## Crystals that contain platinum: screening for a given mean nearest-neighbour distance

Which of these 11 crystals that contain platinum has a mean nearest-neighbour distance of 2.1675 Å, within 0.0300 Å? I calculated the mean nearest-neighbour distance with CHGNet 0.3.0+D3(BJ) in the chgnet package, one candidate at a time. The table below lists the mean atomic mass of each candidate, which was already known.

| candidate | mean atomic mass (u) |
|---|---|
| YPtBi (half-Heusler) | 164.3 |
| Rb4TiPtBr12 (P-3m1) | 85.8 |
| TiPtSi (Pnma) | 90.3 |
| PtS2 (CdI2 type) | 86.4 |
| La4PtO8 (Cmmm) | 67.6 |
| Sr2NiPtO6 (P-3m1) | 52.5 |
| Zr2PtSnS8 (C2/m) | 62.7 |
| Na2PtC2 (P-3m1) | 53.0 |
| K2PtBr6 (P4/mnc) | 83.6 |
| Ca2NiPtO6 (P-3m1) | 43.0 |
| K2PtI6 (P4/mnc) | 115.0 |

I chose the next candidate using a trend from earlier results for crystals that contain platinum: where the mean atomic mass is higher, the mean nearest-neighbour distance is mostly larger as well. First candidate: PtS2, with 2.3898 Å. To bring the value down I chose La4PtO8, with a lower mean atomic mass (67.6 u). It gives 2.1606 Å. Done: La4PtO8 gives 2.1606 Å, which is within tolerance, after two runs in total.